Finding the pressure that gives GaB3Sb2As2 (P3m1) a chosen lattice parameter c

For GaB3Sb2As2 (P3m1), we look for the pressure at which the lattice parameter c equals 12.2909 Å within 0.0200 Å. Each run uses PBEsol in VASP 6.6.1. The calculations cover only the settings 0, 4, 8 and 12 GPa.

A first calculation at 4 GPa returns 12.1499 Å.

The value so far is too low. Since pressure usually shortens the lattice parameters, the next run moves to 0 GPa, which gives 12.2851 Å. The value falls within the tolerance, which concludes the search.